For MgTiO3 (P4mm), find the pressure that gives a mean nearest-neighbour distance of 1.871 Å, to within 0.001 Å. You compute each setting with r2SCAN in VASP 6.6.1. You can run the calculation only at 0, 2.5, 5 and 10 GPa.

You start at 0 GPa and obtain 1.878 Å.

So far the result is too high. We know that pressure usually brings the atoms closer together. This tells us which side to search, and the next run uses 5 GPa, which gives 1.871 Å. The value is within the tolerance, and the search ends after two runs.